### Screening crystals that contain fluorine for a crystal with a given maximum zone-centre phonon frequency without LO shift

The task is to pick, from 14 crystals that contain fluorine, a crystal with a maximum zone-centre phonon frequency without LO shift of 572.14 cm⁻¹ within 20.00 cm⁻¹. We calculate the maximum zone-centre phonon frequency without LO shift with PBEsol in VASP 6.6.1, one candidate at a time.

The table below lists the bulk modulus of each candidate, taken from earlier calculations.

```
candidate                  bulk modulus (GPa)
MgMnF4 (Cmmm)                              99
BaCaF4 (R-3m)                              71
InF3 (R-3c)                                19
KAuF6 (R-3m)                               17
K2GeF6 (P-3m1)                             30
In2SiF6 (Fm-3m)                            25
BaIF (P4/nmm)                              34
SnF2 (fluorite)                            80
NaScF4 (R-3m)                              66
LiCdF3 (cubic perovskite)                  64
KYF4 (R-3m)                                55
BaHF (half-Heusler)                        46
Li3Cl2F (I4/mmm)                           29
RbZnF3 (cubic perovskite)                  80
```

The choice is guided by a trend seen in earlier results for crystals that contain fluorine: a higher bulk modulus mostly comes with a lower maximum zone-centre phonon frequency without LO shift.

1. Starting with KYF4, we obtain 450.00 cm⁻¹.
2. Since the result is too low, we move to BaIF, whose bulk modulus of 34 GPa is lower. Its result is 243.91 cm⁻¹.
3. The result for BaIF moved away from the target, against the rule of thumb, so the bulk modulus is evidently not all that matters. Since the result is too low, we move to KAuF6, whose bulk modulus of 17 GPa is lower. Its result is 620.09 cm⁻¹.
4. A linear estimate from the last two results suggests a bulk modulus near 19 GPa. The closest remaining candidate is InF3, at 19 GPa, which yields 581.78 cm⁻¹.

This is the crystal that was sought, so the search ends here.